The surface energy of AlInCu2O4 (P-3m1) should come to 0.559 J/m², within 0.009 J/m². Runs with MACE-MPA-0 in MACE search for the thickness of a film with (10-10) faces that gives it. Runs are possible only at 5.3, 8, 10.6 and 13.3 Å.

First run at 13.3 Å: 0.372 J/m². The opening run took the outermost setting and fell short of the target. This leaves a single direction open. Moving to 8 Å gives 0.521 J/m². The step helped but was too small, so 5.3 Å is tried next and gives 0.560 J/m². This meets the target of 0.559 J/m² within tolerance, and no further runs are needed.